Screening crystals of space group P3m1 that contain phosphorus by lattice parameter a

The search covers 9 crystals of space group P3m1 that contain phosphorus and looks for a lattice parameter a of 4.110 Å ± 0.010 Å. Each candidate gets its own rSCAN calculation in GPAW 26.7.0.

The following list shows the mean atomic mass, known for all candidates.

<table>
<tr><th>candidate</th><th>mean atomic mass (u)</th></tr>
<tr><td>In4Sb2AsP</td><td>101.1</td></tr>
<tr><td>GaIn2AsP2</td><td>72.7</td></tr>
<tr><td>AlBSbP</td><td>47.6</td></tr>
<tr><td>AlSbP2</td><td>52.7</td></tr>
<tr><td>GaBSbP</td><td>58.3</td></tr>
<tr><td>InBSbP</td><td>69.6</td></tr>
<tr><td>Ga6SbAs2P3</td><td>65.2</td></tr>
<tr><td>InBPN</td><td>42.7</td></tr>
<tr><td>Al2GaAs2P</td><td>50.8</td></tr>
</table>

Earlier results for crystals of space group P3m1 that contain phosphorus show a trend: the mean atomic masses and lattice parameters a mostly rise together. This trend steers the choice of the next candidate.

1. For Ga6SbAs2P3, the first candidate, the calculation gives 3.982 Å.
2. That is too low, so the next candidate has a higher mean atomic mass: GaIn2AsP2, at 72.7 u. It gives 4.116 Å.

The result matches the target of 4.110 Å within the tolerance. This is the crystal the search looks for.